# A target density among crystals that contain oxygen

Target: a density of 6.182 g/cm³, within 0.200 g/cm³, among 11 crystals that contain oxygen. Candidates are computed one by one using SevenNet-0 in SevenNet.

The known mean atomic mass of each candidate:

| candidate | structure | mean atomic mass (u) |
|---|---|---|
| SrCaV2O6 | P4/mmm | 32.6 |
| HfSnO4 | P2_1/m | 60.2 |
| HfSiO4 | I4_1/amd | 45.1 |
| Y2ScAlO6 | P4/mmm | 34.6 |
| KLaHf2O6 | Imm2 | 63.1 |
| Ca6ZrO8 | Fm-3m | 30.6 |
| Al3InO6 | Cm | 29.2 |
| BaSrRhO4 | I4mm | 56.0 |
| KMg4AsO3 | P-6m2 | 28.8 |
| CrNiO2 | P3m1 | 35.7 |
| Ti3GeO8 | Pmmm | 28.7 |

Following earlier results for crystals that contain oxygen, in which a higher mean atomic mass mostly came with a higher density, the choice is made accordingly.

The search begins with Y2ScAlO6, at 4.928 g/cm³. Below the target, hence HfSiO4 next, whose mean atomic mass of 45.1 u is higher. Result: 6.818 g/cm³. Too high. Next is CrNiO2, with the lower mean atomic mass of 35.7 u, giving 6.115 g/cm³. The target, 6.182 g/cm³, is met within tolerance, so the search ends with this crystal after three runs.